Films with (110) faces screened for a given ionisation energy

The task was to find which of 12 films with (110) faces had an ionisation energy of 6.883 eV, within 0.200 eV. The ionisation energy was calculated with AM05 in SIESTA for one candidate at a time. The calculations started from crystal structures that had been relaxed with PBEsol.

The band gap of each candidate was already known from earlier calculations and is listed below.

```
candidate      crystal structure                    film  band gap (eV)
Lu2Si2O7(110)               C2/m                   5.3 Å            3.7
SiGe(110)            zinc blende        13.7 Å, H-capped            1.0
Pb3Te2Se(110)             I4/mmm                  12.7 Å            1.0
SnSe(110)                      –  8 Å, Se at the surface            0.7
LiAlH4(110)                P-43m                   5.7 Å            4.5
YScN2(110)                P4/mmm                   4.7 Å            0.2
Sn2SeS(110)                    –   8 Å, S at the surface            0.7
SiC(110)             zinc blende        10.8 Å, H-capped            1.7
GeO2(110)                 rutile                  15.7 Å            1.3
ScN(110)               rock salt                   6.3 Å            0.8
HfNF(110)           half-Heusler                  12.7 Å            3.3
NaC(110)                I4_1/acd                   9.5 Å            3.4
```

For films with (110) faces, earlier results had shown that the band gap and the ionisation energy mostly rose together, with a larger band gap giving a higher ionisation energy. We relied on this when choosing. The search began with Sn2SeS(110). Its ionisation energy was calculated as 4.420 eV. Since the value was too low, the next candidate had a larger band gap. This was HfNF(110), with a band gap of 3.3 eV, and it gave 4.801 eV. That was too low, so a crystal with a larger band gap came next: LiAlH4(110), whose band gap was 4.5 eV. It gave 6.849 eV. This was the crystal in question, found after three runs.